The density of SrHfTiPbO6 (I-4) as a function of biaxial strain in the (100) plane

The question for SrHfTiPbO6 (I-4) is at which biaxial strain in the (100) plane its density reaches 7.76 g/cm³, within 0.02 g/cm³. We answer it with PBE calculations in CP2K. It is worth keeping in mind that the runs are limited to a fixed set of settings, namely -2, -1, 0, +1 and +2 %.

The search begins at +1 %, where the value is 7.65 g/cm³. As stretching a crystal usually lowers its density, and the present value is too low, the search moves towards -1 %. With this setting we obtain 7.85 g/cm³.

The linear estimate from the last two runs is about -0.1 %. The nearest available setting is 0 %, and there the value is 7.75 g/cm³. The result therefore meets the target of 7.76 g/cm³ within the tolerance, and we end the search.

The table below lists every run described above, in the order in which it was made.

| strain (%) | density (g/cm³) |
|---|---|
| 1 | 7.65 |
| -1 | 7.85 |
| 0 | 7.75 |